**Screening crystals of space group P3m1 for a given density**

Target: a density of 7.63 g/cm³, within 0.20 g/cm³. Candidates: 17 crystals of space group P3m1. Method: PET-OMAD-S in UPET 0.3.1, one candidate per run.

Candidates, with their mean atomic mass as already known:

```
candidate,mean atomic mass (u)
Zn3HgTe2Se2,101.2
Ga2In4As3P3,76.4
Al7BN8,19.5
SiGe2Sn,73.0
MgCd2Te2Se,97.2
GaBSbN3,40.7
Si4Ge2SnC3,41.2
AuBiSe2,141.0
BeGeBi2,124.9
AlGaB2P4,30.3
GePb2C,124.8
K10Au2AsP3,59.5
BaSrHgAs2,115.1
ZnHgS2,82.5
Mg3Cd3Se5S,69.8
Sc2GaInN4,41.3
GeSnC,67.8
```

For crystals of space group P3m1, earlier results link a higher mean atomic mass to a higher density in most cases. Candidates are chosen with this in mind. The calculation for Mg3Cd3Se5S comes first and yields 4.36 g/cm³. This is too low, so the next candidate has a higher mean atomic mass: BeGeBi2, with 124.9 u. It gives 7.50 g/cm³. With this result inside the tolerance, the crystal is identified and the search is complete after two runs.